Here's the question: at which pressure does the lattice parameter a of Ni4Si3Ge (Pm) reach 5.19 Å, to within 0.01 Å? We answer it with PBE calculations in CP2K 2026.2. Here the choice is fixed in advance: a run is possible at 0, 4, 8 and 16 GPa and at no other setting.

At 0 GPa, the first calculation comes out at 5.26 Å. With the value too high, and given that pressure usually shortens the lattice parameters, the next setting to try is 4 GPa. It gives 5.22 Å. A straight line through the last two runs hits the target at about 7.0 GPa. The nearest available setting is 8 GPa, and there we get 5.19 Å. Close enough to 5.19 Å, and the search ends after three runs.

Putting it all together, this table has each run in sequence, first to last.

<table>
<tr><th>pressure (GPa)</th><th>a (Å)</th></tr>
<tr><td>0</td><td>5.26</td></tr>
<tr><td>4</td><td>5.22</td></tr>
<tr><td>8</td><td>5.19</td></tr>
</table>